At which biaxial strain in the (001) plane does the volume per atom of Co3PtSi3Ge (Pm) reach 12.683 Å³, within 0.030 Å³? To answer this, we ran r2SCAN calculations in the unnamed code. The available runs cover -1.2, 0, +1.2 and +2.4 %, and nothing in between or beyond.

At −1.2 %, the first result is 12.508 Å³. The value so far is too low. Since stretching a crystal usually gives it more volume, the next setting to try is 0 %, which gives 12.683 Å³. That is within the tolerance, so the search stops here.